We now seek, among 11 crystals of space group Pm-3m, a crystal with a density of 9.1 g/cm³, allowing 0.3 g/cm³. The density is obtained with r2SCAN in the unnamed plane-wave code for one candidate after another. The following table lists the known mean atomic mass of every candidate.

| candidate | mean atomic mass (u) |
|---|---|
| Mn3SbN | 60 |
| Rh | 103 |
| Ni | 59 |
| Ru | 101 |
| Lu | 175 |
| Na3OF | 21 |
| Si | 28 |
| ScPt3Sb | 150 |
| Mo | 96 |
| Ga | 70 |
| Sc | 45 |

Within crystals of space group Pm-3m, earlier results show a higher mean atomic mass mostly paired with a higher density, and this is what guides the choice here.

For Ru, the first candidate, the calculation gives a density of 10.9 g/cm³. Too high. Following the rule of thumb, we choose Mn3SbN, whose mean atomic mass of 60 u is lower, and find 6.9 g/cm³. This is too low, so the next candidate should have a higher mean atomic mass: Mo, with a mean atomic mass of 96 u. It gives 9.2 g/cm³. This crystal is therefore the one we were looking for.